Goal: the biaxial strain in the (0001) plane at which the band gap of AlSb (wurtzite) reaches 0.719 eV, within 0.020 eV. Calculations with PBE in GPAW answer this. At present, runs can be done only at 0, +0.8, +1.6 and +2.4 %.

We start at 0 % and obtain 0.957 eV. Result of the first run: too high, at the end of the range of settings. The search therefore continues on the one remaining side, with +0.8 %, which gives 0.845 eV. By a straight line through the last two points, the target lies near +1.70 %. At +1.6 %, the closest available, the result is 0.730 eV. This is within tolerance of the target, so the search ends.